## Target strain normal to the plane for Ga4BiAs3 (Pmm2): scan of biaxial strain in the (001) plane

Sought: the biaxial strain in the (001) plane at which Ga4BiAs3 (Pmm2) has a strain normal to the plane of 1.07 %, within 0.20 %. Calculations with SevenNet-0 in SevenNet. The available settings are limited to -1.5, -0.75, +0.75 and +1.5 %.

First run at -1.5 % gives 1.55 %. +0.75 % comes next, because the value is too high and a crystal that is stretched in a plane usually gets thinner across it. It yields -0.85 %. By a straight line through the last two runs, the target lies at about -1.05 %. Run at -0.75 %, the nearest available: 0.77 %. The available settings cannot reach 1.07 % within tolerance. It falls between the results for the neighbours -1.5 % and -0.75 %, of which -0.75 % is nearer at 0.77 %. Linear interpolation suggests a setting of about -1.04 %.

Runs in chronological order:

```json
[
  {"strain (%)": -1.5, "normal strain (%)": 1.55},
  {"strain (%)": 0.75, "normal strain (%)": -0.85},
  {"strain (%)": -0.75, "normal strain (%)": 0.77}
]
```